### A target minimum direct gap among crystals of space group P-4m2

The task: find one of 13 crystals of space group P-4m2 whose minimum direct gap is 4.228 eV, within 0.080 eV. We calculate candidates one by one with HSE06@PBE in GPAW 26.7.0. All structures are first relaxed with PBE+D3(BJ). Only then do we compute the values. The mean atomic mass of every candidate is already known. The table lists it.

| candidate | mean atomic mass (u) |
|---|---|
| ZrSO | 46 |
| CdHgBr4 | 105 |
| CdHgI2Br2 | 121 |
| CdCl2 | 61 |
| ZnHgCl4 | 68 |
| CdHgI4 | 137 |
| CdHgCl4 | 76 |
| HgIF | 115 |
| HgICl | 121 |
| MgHgCl4 | 61 |
| HfSO | 76 |
| ZnHgI4 | 129 |
| MgHgI4 | 122 |

Earlier results for crystals of space group P-4m2 show that those with a higher mean atomic mass mostly have a smaller minimum direct gap. We use this to guide the choice.

HfSO goes first. It gives 3.126 eV. Below the target. Next comes CdCl2, with a lower mean atomic mass of 61 u. It gives 4.252 eV. This crystal meets the target. No further calculation is needed.